Which biaxial strain in the (010) plane gives MgCdF4 (Cmmm) a mean nearest-neighbour distance of 2.0364 Å, within 0.0050 Å? To find out, we calculate the mean nearest-neighbour distance with LDA in SIESTA at several settings. We can carry out runs at -3, -1.5, 0, +1.5 and +3 % and at no other settings.

We begin at 0 % and obtain 2.0175 Å.

So far the value is too low. Physics gives a clear hint here: stretching a crystal usually moves its atoms apart. Following that hint, we move to +3 % and obtain 2.0583 Å.

A straight line through the last two runs reaches the target at about +1.4 %. The nearest setting available is +1.5 %, which gives 2.0380 Å.

This is within the tolerance, and the search ends here after three runs.